Strain along [1-100] under uniaxial stress and the band gap of AlBN2 (P3m1)

At which strain along [1-100] under uniaxial stress does the band gap of AlBN2 (P3m1) reach 4.784 eV, within 0.009 eV? Calculations with r2SCAN in GPAW 26.7.0 answer this. The crystal structures had been relaxed with PBEsol before these calculations. The available settings are -2.25, -1.5, -0.75 and 0 %. No others can be used.

The first run, at 0 %, gives 4.838 eV. The search started from an extreme setting. That run gave a value that was too high. All remaining settings therefore lie on one side. The next choice was −0.75 %, which gave 4.783 eV.

The value falls within the tolerance. The search took two runs in all. The runs suggest, by interpolation, that 4.784 eV is reached exactly at about −0.736 %.